Question: at which strain along [111] under uniaxial stress does the uniaxial stress of Al3Co (Cu3Au type) reach 4.10 GPa, within 0.50 GPa? We answer this with PBE calculations in SIESTA. Runs are only possible at -3, -1.5, +1.5 and +3 %.

At -3 %, the first calculation gives -6.10 GPa.
The last result is too low. The relevant physics is that more stretching needs more tensile stress. +1.5 % lies on the side this suggests. Its result is 2.31 GPa.
A straight line through the last two runs reaches the target at about +2.5 %. The nearest available setting is +3 %, which gives 4.17 GPa.
That is within the tolerance of the target. The search ends here.